Here we search for one setting. What pressure brings the minimum direct gap of ZnS (wurtzite) to 2.47 eV? We accept any result within 0.02 eV. The runs use VASP with PBEsol. Our choice is limited to 0, 2.5, 5 and 7.5 GPa. Any other setting is outside what we can compute.

Run one, at 0 GPa, gives 2.15 eV.

We started at the extreme setting. The value was too low. So we can only move in one direction, and 2.5 GPa comes next. It gives 2.29 eV.

A linear estimate gives about 5.7 GPa. We pick 5 GPa, the closest available setting. The run gives 2.40 eV.

Fit a straight line to the last two points. The target falls at roughly 6.6 GPa. So we run at 7.5 GPa, the nearest setting. We get 2.51 eV.

Here we must stop. The results for 5 GPa and 7.5 GPa bracket the target of 2.47 eV. Yet both miss the tolerance, and there is no setting between them. We report 7.5 GPa as the closest, with 2.51 eV. Linear interpolation puts the target near 6.6 GPa.